Calculations with PBEsol, carried out in GPAW, were used to determine the thickness of a film with (100) faces at which the electron affinity of GeO2 (P4_2/mnm) equals 6.30 eV within 0.02 eV. Results exist for the settings 4.4, 6.6, 8.8 and 11.1 Å only. Intermediate settings were not computed.

At 6.6 Å, the initial calculation yields 6.19 eV. The result lies below the target. To establish the direction, a second calculation is performed at 4.4 Å, which yields 6.05 eV. The direction of the last step was wrong, so 8.8 Å is tried next, with a result of 6.31 eV. This is within the tolerance, and the search ends here.